### Screening crystals of four elements by effective electron mass

We screen 9 crystals of four elements for an effective electron mass of 0.49 mₑ, with a tolerance of 0.01 mₑ. Each calculation uses r2SCAN in the unnamed code and treats a single candidate. For each candidate, the band gap is known from previous calculations. These values are shown below.

| candidate | structure | band gap (eV) |
|---|---|---|
| Mg5HgSe2S4 | Cm | 2.068 |
| Zn2Cd3TeS4 | I-4m2 | 0.840 |
| Ca2AlAgTe4 | I-42m | 2.024 |
| SrMg2AsP | P4mm | 2.030 |
| LaScIn2O6 | P-6m2 | 1.680 |
| CaBiAsO6 | P312 | 2.202 |
| ZnAlSbTe | R3m | 1.623 |
| Ba2CaHf3O9 | P-3m1 | 4.215 |
| BaSr3Sb2O | I4mm | 1.153 |

Among crystals of four elements, those with a larger band gap mostly have a larger effective electron mass, according to earlier results. The search uses this trend.

1. Mg5HgSe2S4 is calculated first. The result is 0.26 mₑ.
2. This falls short of the target. The next candidate has a larger band gap. We choose Ba2CaHf3O9, with 4.215 eV, which yields 0.49 mₑ.

The target, 0.49 mₑ, is thus met by this crystal. In total the search took two runs.